To find the biaxial strain in its plane that brings the minimum direct gap of ZnCl2 (single layer) to 6.02 eV within 0.01 eV, a series of HSE06@PBE calculations was run in GPAW 26.7.0. The calculations start from structures that had been relaxed with PBE. Calculations are, however, available only at -2, -1, 0, +1 and +2 %, so the answer must be drawn from these settings alone.

A first calculation at 0 % produces 5.96 eV. The result lies below the target, but one run cannot indicate the direction to move. A second run at −1 % gives 6.01 eV. With the target met to within the tolerance, nothing further is required.